Finding the biaxial strain in the (001) plane that gives InCuF4 (C2/m) a target volume per atom

Calculations with PBE+D3(BJ) in CP2K 2026.2 are used to find out at which biaxial strain in the (001) plane the volume per atom of InCuF4 (C2/m) equals 14.316 Å³, to within 0.020 Å³. Only the settings -2.4, -1.6, -0.8 and 0 % can be computed.

Starting at -2.4 %, the calculation returns 13.992 Å³. A result that is too low can be corrected with a known relation, namely that stretching a crystal usually gives it more volume. Following it, the search continues at -0.8 %, which gives 14.313 Å³. The search is complete after two runs, because this value is within the tolerance.